Calculations with PBE in VASP, carried out for one candidate at a time, are used to find which of 13 crystals that contain scandium has a band gap of 4.57 eV within 0.20 eV.

The table below lists the mean nearest-neighbour distance of each candidate, taken from earlier calculations.

<table>
<tr><th>candidate</th><th>structure</th><th>mean nearest-neighbour distance (Å)</th></tr>
<tr><td>YSc2AlO6</td><td>R3</td><td>2.0160</td></tr>
<tr><td>YScSi2O7</td><td>C2/m</td><td>1.7401</td></tr>
<tr><td>Sc10GaInN12</td><td>C2/m</td><td>2.2320</td></tr>
<tr><td>Sc2CdS4</td><td>I-42d</td><td>2.5658</td></tr>
<tr><td>RbScSiO4</td><td>P6_3</td><td>1.8950</td></tr>
<tr><td>Sr2ScRuO6</td><td>R-3</td><td>2.1010</td></tr>
<tr><td>ScRe6Ge6</td><td>P6/mmm</td><td>2.6485</td></tr>
<tr><td>Sc3InC</td><td>Pm-3m</td><td>2.4671</td></tr>
<tr><td>Y4MgScRu2</td><td>R-3m</td><td>3.0620</td></tr>
<tr><td>SrSc2ZrO6</td><td>R32</td><td>2.0579</td></tr>
<tr><td>ScAl3In2N6</td><td>P3m1</td><td>1.9873</td></tr>
<tr><td>ScCuTeO</td><td>Pmm2</td><td>2.2071</td></tr>
<tr><td>ScAlGaN3</td><td>Cmmm</td><td>2.0788</td></tr>
</table>

In earlier work on crystals that contain scandium, crystals with a larger mean nearest-neighbour distance were mostly found to have a smaller band gap. The search uses this tendency to select candidates. The initial calculation, for RbScSiO4, yields 4.28 eV. A result below the target calls for a crystal with a smaller mean nearest-neighbour distance. The next candidate, YScSi2O7 (1.7401 Å), gives 4.52 eV. This crystal is therefore the one sought, and the search ends.